Using PET-OMAD-S in UPET 0.3.1, we search for the pressure at which the lattice parameter a of InF3 (R-3c) equals 4.99 Å within 0.03 Å. The settings you can choose from are 0, 4, 8 and 12 GPa, and nothing in between can be run.

We start at 12 GPa and get 4.81 Å. So far the value is too low. Since pressure usually shortens the lattice parameters, the next run uses 4 GPa, which gives 5.01 Å. The target is reached at 4 GPa, with 5.01 Å. In total, two runs were made. For exactly 4.99 Å, interpolating between the runs gives a setting of about 4.80 GPa.